## Screening of films with (11-20) faces for ionisation energy

This memo describes a search among 15 films with (11-20) faces for one with an ionisation energy of 5.681 eV, within 0.060 eV. Candidates are calculated one by one with HSE03 in VASP. All crystal structures had been relaxed with PBE before the present calculations were made. The candidates and their band gap, as obtained in earlier calculations, are listed in the table below.

```
candidate          crystal structure                    film  band gap (eV)
AlBN2(11-20)                     R3m                   7.2 Å            2.8
TiSiC2(11-20)                    R3m                   9.6 Å            1.3
MgSnN2(11-20)                   P3m1                   3.5 Å            2.1
LaAuO2(11-20)                   R-3m                   3.9 Å            4.0
Pb2SeS(11-20)                   R-3m                   8.6 Å            1.7
Al2In2SbP3(11-20)                  –  8 Å, Sb at the surface            1.8
AlIn2Sb2As(11-20)               P3m1                   9.0 Å            1.3
In2PN(11-20)                    P3m1                   9.7 Å            0.6
AlGa2SbP2(11-20)                P3m1                   6.1 Å            0.7
BaCeO2F2(11-20)                  R3m                   4.1 Å            3.6
Pb5TeS4(11-20)                  R-3m                   4.3 Å            2.1
B2SbP(11-20)                    P3m1                   8.7 Å            0.8
SiC(11-20)                     P-6m2                   9.3 Å            1.2
HfSiC2(11-20)                   P3m1                   6.7 Å            1.5
Al2In2AsP3(11-20)                  –  8 Å, As at the surface            1.9
```

The selection relies on a trend seen in earlier results for films with (11-20) faces: those with a larger band gap mostly have a higher ionisation energy.

A first calculation, for AlIn2Sb2As(11-20), gives 5.141 eV.

With the result too low, a candidate with a larger band gap is selected, namely MgSnN2(11-20) at 2.1 eV. It yields 6.185 eV.

Using a linear estimate from the last two results, the target corresponds to a band gap of about 1.7 eV. Pb2SeS(11-20) is closest with 1.7 eV, and its calculation yields 5.079 eV.

The linear estimate based on the last two results corresponds to a band gap of approximately 1.9 eV. The next candidate is therefore Al2In2AsP3(11-20), with 1.9 eV, which gives 5.709 eV.

This is the crystal in question, and no further candidates are examined.